Runs with PET-OMat-S in UPET were used to locate the biaxial strain in the (100) plane at which the in-plane stress of Ce2BiO2 (I4/mmm) equals 2.977 GPa to within 0.400 GPa. Runs are restricted to the following settings: -3, -1.5, +1.5 and +3 %.

A first calculation at +1.5 % returns 1.796 GPa. So far the value is too low. The next setting follows from the fact that more stretching needs more tensile stress, which points to +3 %. Its result is 3.076 GPa. That result is within the tolerance of the target, which ends the search.